Suppose we need Na2PdC2 (P-3m1) with a band gap of 0.41 eV, within 0.02 eV. Which pressure achieves this? Calculations with PBEsol in GPAW will tell. Calculations are available only at the following settings: 0, 2.5, 5 and 10 GPa.

We begin at 0 GPa and obtain 0.73 eV. Our first choice was an extreme setting, and it produced a value that is too high. Only one side of the range is left to search. Running 5 GPa gives 0.60 eV. Next, a straight line through the two latest points suggests about 12.3 GPa. The nearest available choice, 10 GPa, yields 0.40 eV. We have reached the target of 0.41 eV within the tolerance, so we stop.